In this exercise, the biaxial strain in the (001) plane is varied until the volume per atom of ZnHgTeS (Pmm2) lies within 0.02 Å³ of 27.17 Å³. The volume per atom is calculated with PBE in SIESTA 5.4.2. For this exercise, the available settings are limited to -0.8, 0, +0.8 and +1.6 %.

The first run, at +1.6 %, gives 27.56 Å³. So far the result is too high, and it is known that stretching a crystal usually gives it more volume. The search therefore continues with +0.8 % and obtains 27.44 Å³. Next, a linear estimate from the last two runs gives about -1.00 %, so the run is made at -0.8 %. It gives 27.17 Å³. With this, the result is within the tolerance and we stop after three runs.